We ask at which thickness of a film with (010) faces the work function of NiSi (Pmmn) reaches 4.72 eV, within 0.01 eV. We answer this with PBEsol calculations in GPAW 26.7.0. Calculations are available only at 4.9, 6.5, 8.2 and 9.8 Å.

At 9.8 Å, the first calculation yields 4.98 eV. A value that is too high results from the first, extreme setting. Only the settings on one side stay in play. 6.5 Å follows and gives 4.90 eV. The last step went the right way but not far enough. We continue to 4.9 Å. It gives 4.72 eV. The target is met at 4.9 Å, with 4.72 eV. The search used three runs in total.

The table below gives every run in chronological order.

| thickness (Å) | work function (eV) |
|---|---|
| 9.8 | 4.98 |
| 6.5 | 4.90 |
| 4.9 | 4.72 |